I wanted to know at which biaxial strain in the (0001) plane the mean nearest-neighbour distance of MoN (NiAs type) would come to 2.2013 Å, within 0.0020 Å. This was worked out with SevenNet-0 calculations in SevenNet 0.13.0. For this question, the available settings were 0, +1.5, +3 and +4.5 %, and each run used one of these values.

The first run, at 0 %, gave 2.1866 Å. At this point the value was too low. From physics, stretching a crystal usually moves its atoms apart. Following this, +1.5 % was run next and gave 2.1970 Å.

The direction was right but the step was too small. A run further on, at +3 %, gave 2.2062 Å. No setting met the tolerance. Neighbouring settings +1.5 % and +3 % gave results on either side of 2.2013 Å, yet both were too far from it. Of the two, +1.5 % came closest with 2.1970 Å. Interpolating linearly between them gave an estimate of about +2.2 %.